The task is to determine the thickness of a hydrogen-capped film with (110) faces that brings the minimum direct gap of SiGe (zinc blende) to 2.141 eV, allowing a deviation of 0.050 eV. Each run is a PBE calculation in VASP 6.6.1. Consider only 4, 6, 7.9 and 9.9 Å, since runs at any other setting are not possible here.

We begin at 6 Å and obtain 1.549 eV. Too low. To learn which way to move, a second run follows at 7.9 Å, giving 1.269 eV. We reverse direction and calculate at 4 Å, obtaining 2.160 eV. This lies within the tolerance, and the search ends.